We want to find the strain along [010] under uniaxial stress at which Mg2Cu (Fddd) has a volume per atom of 17.809 Å³, within 0.020 Å³. To find it, we use calculations with PBEsol, carried out in VASP 6.6.1. Calculations are available only at the following settings: -2, -1, 0, +1 and +2 %.

The first run, at 0 %, gives 17.619 Å³. The value so far is too low. Since stretching a crystal usually gives it more volume, the next setting should lie on the side this indicates, so we try +2 %. It gives 17.799 Å³. This lies close enough to the target, and we stop here.